Among 10 crystals of space group P4/mmm, we search for one whose formation energy equals -2.78 eV/atom to within 0.10 eV/atom. Each candidate is calculated in turn with SCAN in VASP.

Each candidate's mean nearest-neighbour distance is known from earlier calculations. These values are shown below.

```
candidate  mean nearest-neighbour distance (Å)
TiTaCo6                                 2.5037
SrZr2PbO6                               2.2413
NbAl5Ni4                                2.5019
CaZrSeO2                                2.3582
Sr2TiNbO6                               2.1317
Ba2ZrHfO6                               2.2532
BaCaZr2O6                               2.2343
Ca2TiNbO6                               2.0952
Ba2TiNbO6                               2.1793
Ba2ZrTiO6                               2.1845
```

Earlier results give a useful pointer here: among crystals of space group P4/mmm, those with a larger mean nearest-neighbour distance tend, in most cases, to have a higher formation energy as well. We begin with BaCaZr2O6, for which the calculation gives -3.59 eV/atom. Being below the target, this result leads us to CaZrSeO2, which has a larger mean nearest-neighbour distance of 2.3582 Å. The calculation returns -2.79 eV/atom. This crystal is therefore the one being looked for, and the search stops.